### Identifying, among crystals that contain aluminium, a crystal with a given volume per atom

The question is which of 14 crystals that contain aluminium has a volume per atom of 24.55 Å³, within 0.70 Å³. The volume per atom is calculated with MACE-MPA-0 in MACE 0.3.16, one candidate at a time.

The table below gives the known mean atomic mass of every candidate.

```
candidate,structure,mean atomic mass (u)
AlGaIn6P8,Pm,65
AlGa2BN4,Cm,29
Al2HgS4,spinel,55
AlIn2TlSb4,P-4m2,119
TiAl5,C2/m,30
AlGa7C2O8,P1,37
AlGaSbP,Pmm2,62
TiAl2,I4_1/amd,34
Al2In6SbAs7,Amm2,87
NbAl2Ru3,P4/mmm,75
Y2ScAlN4,Cm,38
Al5Mo,P6_322,38
LiAl,Fd-3m,17
YScAlN3,P2/m,34
```

For crystals that contain aluminium, earlier calculations indicate that the volume per atom is mostly larger where the mean atomic mass is higher. The search made use of this.

The search begins with TiAl5, which gives 16.04 Å³. As the value is below the target, AlGaSbP is chosen next for its higher mean atomic mass of 62 u, and it gives 24.83 Å³. Its result meets the target of 24.55 Å³ within the tolerance, which identifies it as the crystal sought.